### Adjustment of biaxial strain in the (001) plane for a prescribed mean nearest-neighbour distance of Y3ScCu4 (Im-3m)

The biaxial strain in the (001) plane at which the mean nearest-neighbour distance of Y3ScCu4 (Im-3m) comes to 2.988 Å, within 0.003 Å, is sought. Calculations were performed with r2SCAN in the unnamed plane-wave code. No settings other than -3, -1.5, 0, +1.5 and +3 % were considered in the calculations.

A first run is made at -3 %. It gives 2.925 Å.

The next run used 0 %, which gave 2.954 Å. This setting was chosen on the side indicated by physics, since stretching a crystal usually moves its atoms apart and the preceding value was too low.

The last two runs, joined by a straight line, place the target at about +3.5 %. At +3 %, the nearest setting available, 2.989 Å is obtained.

The target 2.988 Å is thereby reached within the tolerance, and no further runs were made.